Finding the biaxial strain in the (0001) plane at which SiGe (R3m) has the desired mean nearest-neighbour distance

This search concerns SiGe (R3m): which biaxial strain in the (0001) plane brings its mean nearest-neighbour distance to 2.391 Å, within 0.001 Å? Each run is a calculation with r2SCAN in the unnamed code. Only the settings -0.5, 0, +0.5 and +1 % are available for runs.

The first run, at -0.5 %, gives 2.378 Å. The value obtained is too low. Physically, stretching a crystal usually moves its atoms apart. The search accordingly proceeds to 0 %, with a result of 2.386 Å. A linear estimate through the two latest runs gives about +0.31 %. The run at the nearest setting, +0.5 %, yields 2.391 Å. This agrees with the target of 2.391 Å within the tolerance. The search stops.